## Finding the share of Sn replaced by Ge that gives SnSeS (single layer) a chosen mean nearest-neighbour distance

The target is a mean nearest-neighbour distance of 2.50 Å for SnSeS (single layer), with a tolerance of 0.01 Å. Runs with RPBE+D3 in GPAW are made at different values of the share of Sn replaced by Ge until it is met. Calculations are available only at 0, 25, 50, 75 and 100 %.

At 0 %, the first calculation gives 2.66 Å. The opening run, at an outermost setting, returned a value above the target. All remaining candidates lie on one side of it. The search continues with 50 %, which gives 2.54 Å. The last two runs define a straight line that meets the target at roughly 67 %. The setting 75 % lies closest to this. It gives 2.53 Å. Since the last step fell short, the setting is pushed further to 100 %. The result is 2.50 Å. The run at 100 % meets the target with a value of 2.50 Å. This required four runs in total.